Task: find the pressure at which the volume per atom of NbAl6W (P4/mmm) reaches 14.7 Å³, within 0.1 Å³. Each trial is a rev-vdW-DF2 calculation in CP2K. Runs can only be set up at the following settings: 0, 4, 8, 12 and 16 GPa.

We start at 0 GPa and obtain 15.5 Å³. So far the result is too high, and it is known that pressure lowers the volume per atom. The search therefore continues with 8 GPa and obtains 14.7 Å³. With this, the result is within the tolerance and we stop after two runs.